We sought the pressure at which the minimum direct gap of Cs2Pb2Br3Cl3 (P-4m2) reaches 1.40 eV, within 0.01 eV. The minimum direct gap was calculated with PBE+D3(BJ) in VASP 6.6.1. We took the structures from earlier relaxations with PBEsol. Only 0, 1, 2 and 4 GPa are available as settings for the runs.

A first calculation at 0 GPa yields 1.74 eV. An extreme setting was tried first. It gave a value that was too high, which left settings on one side only. The second run, with 1 GPa, gave 1.56 eV.

A straight line through the last two runs reaches the target at about 1.9 GPa. The nearest available setting is 2 GPa, which gives 1.40 eV. This meets the target within the tolerance. The search required three runs.

Each run from the steps above is given in the table below, in the order performed.

| pressure (GPa) | minimum direct gap (eV) |
|---|---|
| 0 | 1.74 |
| 1 | 1.56 |
| 2 | 1.40 |